Using PBEsol in VASP, we searched for the strain along [001] under uniaxial stress giving a density of 22.37 g/cm³ for Ir (fcc), to within 0.03 g/cm³. Runs were possible only at 0, +1.2, +2.4 and +3.6 %.

The search began at +3.6 %, with a result of 22.29 g/cm³.

+2.4 % came next and gave 22.42 g/cm³. It was chosen because the value had been too low and stretching a crystal usually lowers its density. The target of 22.37 g/cm³ fell between the results of two adjacent settings, +2.4 % and +3.6 %. Neither was within the tolerance, so the search found no setting. The closest result, 22.42 g/cm³, came from +2.4 %. A linear estimate placed the target near +2.9 %.